## Finding the biaxial strain in the (110) plane that gives CaO (rock salt) a chosen density

Using rVV10 in the unnamed plane-wave code, we look for the biaxial strain in the (110) plane that brings the density of CaO (rock salt) to 3.31 g/cm³, within 0.01 g/cm³. Here the calculation accepts only a few settings, namely -3.6, -2.4, -1.2 and 0 %.

A first calculation at -1.2 % gives 3.37 g/cm³.

The value so far is too high. Since stretching a crystal usually lowers its density, we move to 0 %, which gives 3.31 g/cm³. The result matches 3.31 g/cm³ within the tolerance, which ends the search.